We look for the pressure at which the lattice parameter c of CuAu2Sn3 (R-3c) reaches 15.94 Å, within 0.01 Å, using PBEsol in the unnamed code. Runs can only be done at 0, 1.5, 3 and 4.5 GPa.

First, at 0 GPa: 15.98 Å. It is known that pressure usually shortens the lattice parameters. As the current value is too high, the search moves to 3 GPa and obtains 15.84 Å.

Next, a linear estimate: about 0.9 GPa. The nearest available setting is 1.5 GPa, and it gives 15.91 Å. Neither 0 GPa nor 1.5 GPa, which are neighbours among the available settings, gives a result within the tolerance, although 15.94 Å lies between the two. Of these, 1.5 GPa is closer, with 15.91 Å. A linear estimate places the target near 0.9 GPa.